Adjusting strain along [0001] under uniaxial stress to set the volume per atom of Ba2H3NO6 (P-62m)

The aim was a volume per atom of 13.155 Å³ for Ba2H3NO6 (P-62m), with a tolerance of 0.010 Å³, reached by varying the strain along [0001] under uniaxial stress. All runs were done in UPET at the PET-MAD-S 1.6 level. Runs were available for -1, 0, +1 and +2 %, and only for these.

The first run, at 0 %, gave 13.202 Å³.

The result up to this point was too high, and stretching a crystal usually gives it more volume. The search accordingly moved to −1 %, where the value was 13.128 Å³. The closest result was 13.128 Å³, obtained with −1 %. No setting fell within the tolerance: the neighbouring settings −1 % and 0 % gave results on either side of 13.155 Å³, and a straight line between them reached it at about −0.6 %.